The task is to bring the volume per atom of GePb8C7 (P3m1) to 19.173 Å³, within 0.080 Å³, by changing the pressure. Each run is a rev-vdW-DF2 calculation in Quantum ESPRESSO. Only a fixed set of settings can be used. These are 0, 2, 4 and 6 GPa.

The first run, at 0 GPa, gives 20.283 Å³. With the value too high, and knowing that pressure lowers the volume per atom, we choose 2 GPa. This run gives 19.768 Å³.

A linear estimate puts the target at about 4.3 GPa. We choose the nearest setting, 4 GPa. The run gives 19.325 Å³. Still not there. We continue in the same direction to 6 GPa, which gives 18.928 Å³. No setting meets the target. The target of 19.173 Å³ lies between the results for 4 GPa and 6 GPa, which are neighbours. Neither result is within the tolerance. The closest is 4 GPa, with 19.325 Å³. A straight line between the two results reaches 19.173 Å³ at about 4.8 GPa.